**Screening crystals that contain gallium by minimum direct gap**

There are 10 crystals that contain gallium to choose from. We want one with a minimum direct gap of 3.47 eV, give or take 0.10 eV. We calculate one candidate at a time with WC in ABINIT 10.8.3. The crystal structures were relaxed with PBE before these calculations. The table below gives the known mean atomic mass of every candidate.

```
candidate     structure  mean atomic mass (u)
ScAlGa2O6            R3                 30.74
NbGaO4             Cmmm                 37.77
Al3GaIn4N8           Cm                 45.13
Sc2GaInO6            R3                 37.04
AlGaIn2N4            Cm                 47.80
Sc3GaO6             R-3                 30.06
MgZnGa4O8         F-43m                 35.47
GaN         zinc blende                 41.87
GaAlAs2            P3m1                 61.64
Ga3InB4O12          R32                 27.96
```

For crystals that contain gallium, earlier results show that the mean atomic mass and the minimum direct gap mostly move in opposite ways. So a higher mean atomic mass points to a smaller minimum direct gap. I chose candidates with this in mind.

The search begins with MgZnGa4O8. Its minimum direct gap is 2.71 eV. That value is too low. We move to a lower mean atomic mass and take Sc3GaO6, whose mean atomic mass is 30.06 u. The result is 4.32 eV. A straight line through the last two results puts the target at a mean atomic mass of about 32.92 u. Of the crystals left, ScAlGa2O6 comes closest, at 30.74 u. It gives 3.85 eV. After three runs, the search did not find the wanted crystal. Its mean atomic mass should lie between 30.74 u and 35.47 u, given the search rule and the results so far. We have no untried candidate with a mean atomic mass in that range. Of the crystals we tried, ScAlGa2O6 came closest, with 3.85 eV.